Targeting a specified volume per atom in Si2Ge3Sn (P3m1) through control of strain along [1-100] under uniaxial stress

The question addressed is which strain along [1-100] under uniaxial stress brings the volume per atom of Si2Ge3Sn (P3m1) to 23.83 Å³, within 0.02 Å³. Answers are obtained from PBEsol calculations carried out in GPAW. Calculations are available only at the following settings: 0, +0.8, +1.6 and +2.4 %.

At 0 %, the initial calculation yields 23.68 Å³. The result up to this point is too low. Given that stretching a crystal usually gives it more volume, the setting +1.6 % is examined next. It gives 23.89 Å³. The last two results, joined by a straight line, point to about +1.14 %. Calculation at the nearest available setting, +0.8 %, returns 23.78 Å³. The search ends without a setting that satisfies the tolerance. Between the neighbouring settings +0.8 % and +1.6 % the result passes the target of 23.83 Å³, but neither is close enough. The best available is +0.8 %, at 23.78 Å³. Linear interpolation places the target at about +1.16 %.